**Finding the biaxial strain in the (0001) plane that gives ReWMo2S8 (P3m1) the wanted in-plane stress**

At which biaxial strain in the (0001) plane does ReWMo2S8 (P3m1) have an in-plane stress of -1.945 GPa? We accept a deviation of 0.400 GPa. The calculations use PBE+D3(BJ) in GPAW. You can run the calculation at -2, -1, +1 and +2 %, but at no other setting.

The search starts at +1 %, with a result of 1.936 GPa. The current value is too high. Because more stretching needs more tensile stress, the next setting is -2 %. This run gives -4.702 GPa. From the last two runs, a straight line points to about -0.8 %. We use -1 %, the nearest available setting. The result is -2.113 GPa. That meets the target of -1.945 GPa. No more runs are needed.